Calculations with r2SCAN in the unnamed code, done one candidate at a time, were used to find which of 10 antimony-doped crystals has a change in volume per atom of 2.25 %, within 0.10 %. For reference, here is the distance to the site's neighbours of every candidate, taken from earlier calculations:

| candidate | crystal structure | defect | mean distance to neighbours (Å) |
|---|---|---|---|
| W | bcc | Sb-doped, cell of 32 atoms | 2.810 |
| ZrN | rock salt | Sb-doped, cell of 32 atoms | 2.319 |
| Ni3Si | Cu3Au type | Sb-doped, cell of 32 atoms | 2.546 |
| MgSiO3 | R-3 | Sb-doped, cell of 40 atoms | 2.074 |
| Ge2Sn3 | Cm | Sb-doped, cell of 30 atoms | 3.163 |
| UOs2Si2 | I4/mmm | Sb-doped, cell of 40 atoms | 2.567 |
| Mg2Si | antifluorite | Sb-doped, cell of 48 atoms | 2.906 |
| SnPb4TeSe4 | Cm | Sb-doped, cell of 30 atoms | 2.976 |
| Pt | fcc | Sb-doped, cell of 27 atoms | 2.797 |
| FeCo | CsCl type | Sb-doped, cell of 32 atoms | 2.550 |

Earlier results for antimony-doped crystals show that those with a larger distance to the site's neighbours mostly have a smaller change in volume per atom. That guides the choice here. I started with Sb-doped MgSiO3. Result: 4.40 %. Too high, so next a crystal with a larger distance to the site's neighbours: Sb-doped UOs2Si2 (2.567 Å), which gives 1.62 %. A straight line through the last two results puts the target at a distance to the site's neighbours of about 2.455 Å. The closest remaining candidate is Sb-doped Ni3Si (2.546 Å), which gives 2.62 %. That is above target. Next is Sb-doped FeCo, with a larger distance to the site's neighbours of 2.550 Å. Result: 2.32 %. This crystal meets the target within the tolerance. Total: four runs.